## Finding the pressure that gives BaHf2PbO6 (P4/mmm) a chosen band gap

The task was to set the pressure so that BaHf2PbO6 (P4/mmm) had a band gap of 4.038 eV, within 0.009 eV. Calculations with r2SCAN+rVV10 in the unnamed plane-wave code answered it. The available settings were 0, 2.5, 5 and 7.5 GPa. No others could be used.

At 0 GPa, the first run gave 3.921 eV. The first run sat at the edge of the available settings, and its value came out too low. That left one side to search. 5 GPa came next and gave 4.042 eV. That fell within the tolerance. No further run was needed. The runs, interpolated, put exactly 4.038 eV at about 4.83 GPa.